**Finding a crystal with a chosen maximum zone-centre phonon frequency without LO shift among crystals of space group Fm-3m**

Our task is to find, among 11 crystals of space group Fm-3m, a crystal with a maximum zone-centre phonon frequency without LO shift of 137.78 cm⁻¹, within 30.00 cm⁻¹. Each candidate gets its own PW91 calculation in VASP.

Earlier calculations already give the volume per atom of each candidate, so we list them here.

| candidate | volume per atom (Å³) |
|---|---|
| Li3Au | 15.7 |
| Li3Zn | 16.5 |
| Li3Ag | 16.9 |
| YAl3 | 20.3 |
| Li3Cd | 18.4 |
| AlFe3 | 11.8 |
| YSn3 | 28.0 |
| SrCaSn2O6 | 13.7 |
| SrSn2PbO6 | 13.9 |
| GaFe3 | 11.9 |
| Li3Y | 23.3 |

For crystals of space group Fm-3m, earlier results tell us something useful: when the volume per atom is larger, the maximum zone-centre phonon frequency without LO shift is mostly lower. So we let the volume per atom steer the search. We begin with Li3Zn and get 364.33 cm⁻¹. That is too high, so we pick a crystal with a larger volume per atom: Li3Y, at 23.3 Å³, which gives 312.86 cm⁻¹. The result is above the target, so we go for a larger volume per atom. With YSn3, at 28.0 Å³, we get 98.42 cm⁻¹. Look at what the three runs give us. Together with the search rule, they say the crystal we want has a volume per atom between 23.3 Å³ and 28.0 Å³, with 137.78 cm⁻¹ as the aim. No candidate we have not tried yet lands in that range, so the search stops here. The nearest value belongs to YSn3, at 98.42 cm⁻¹.